Finding the pressure that gives CsOs2O6 (Fd-3m) a chosen mean nearest-neighbour distance

At which pressure does the mean nearest-neighbour distance of CsOs2O6 (Fd-3m) reach 2.0023 Å, within 0.0020 Å? Calculations with PBEsol in the unnamed code answer this. Runs are possible only at 0, 3, 6, 9 and 12 GPa.

The first run, at 9 GPa, gives 2.0125 Å. So far the value is too high. It is known that pressure usually brings the atoms closer together. This points to 12 GPa as the next setting. The result is 2.0036 Å. This is within the tolerance. The search ends.